I sought, among 9 crystals of space group Pm-3m that contain nitrogen, a crystal with a net spin moment per atom of 1.81 μB within 0.05 μB. The net spin moment per atom was computed with WC in FLEUR, one candidate at a time. Before these calculations, I relaxed the structures with a different method, PBEsol.

From earlier calculations, the density of states near the Fermi level of each candidate is already known. I list these values in the following table.

<table>
<tr><th>candidate</th><th>DOS within 0.2 eV of the Fermi level (states/eV per atom)</th></tr>
<tr><td>MnFe3N</td><td>1.41</td></tr>
<tr><td>CdCo3N</td><td>0.91</td></tr>
<tr><td>Mn3GaN</td><td>0.65</td></tr>
<tr><td>Co3PbN</td><td>0.95</td></tr>
<tr><td>V3InN4</td><td>0.76</td></tr>
<tr><td>Fe4N</td><td>1.32</td></tr>
<tr><td>Co3InN</td><td>0.64</td></tr>
<tr><td>GaFe3N</td><td>1.14</td></tr>
<tr><td>GaCo3N</td><td>0.64</td></tr>
</table>

Among crystals of space group Pm-3m that contain nitrogen, a higher density of states near the Fermi level has mostly gone together with a larger net spin moment per atom in earlier results, and I let this guide my choice. For GaFe3N, the first candidate, I obtain 0.85 μB. As the value is too low, I went on to MnFe3N, whose density of states near the Fermi level of 1.41 states/eV per atom is higher. The calculation gives 1.83 μB. With this, I have found the crystal sought. The search took two runs.